# Candidates for a target transverse speed of sound among crystals of three elements

Among 10 crystals of three elements, one with a transverse speed of sound of 3.454 km/s, within 0.100 km/s, is sought. Calculations use MACE-MPA-0+D3(BJ) in MACE, one candidate per run.

Volume per atom for each candidate, from earlier calculations:

```
candidate	volume per atom (Å³)
GaInO3 (R-3)	11.34
SiGe3C4 (P-43m)	11.68
LuYO3 (R3c)	13.95
ZrGeO4 (P-42_1m)	11.28
Sc7AlN8 (Fmm2)	12.69
KSbS2 (R-3m)	25.81
In5AsP4 (I-4m2)	26.46
CuAgS (Cmcm)	17.94
Hg3SeS2 (C2)	24.84
YNbO4 (P2/c)	12.47
```

For crystals of three elements, earlier results show that those with a larger volume per atom mostly have a lower transverse speed of sound. The next candidate is chosen on this basis.

Candidate 1: LuYO3. Result: 3.089 km/s. The result is below the target, so the next candidate has a smaller volume per atom: YNbO4, at 12.47 Å³. It gives 3.392 km/s. This is the crystal sought, and the search ends.